### Reaching a wanted lattice parameter a in Mo5SiB2 (I4/mcm): a scan of the pressure

The aim is to find the pressure at which the lattice parameter a of Mo5SiB2 (I4/mcm) reaches 5.991 Å, within 0.004 Å. Calculations with PET-MAD-S 1.6 in UPET 0.3.1 are used to answer this. At settings other than 0, 2.5, 5, 7.5 and 10 GPa, no runs could be done.

At 10 GPa, the first calculation gives 5.933 Å. Up to this point the value was too low. It is known that pressure usually shortens the lattice parameters, so the search moved to 7.5 GPa and obtained 5.951 Å. The last two runs give a linear estimate of about 1.9 GPa. The nearest setting to this is 2.5 GPa, where the result is 5.990 Å. This is within the tolerance, so the search ended after three runs.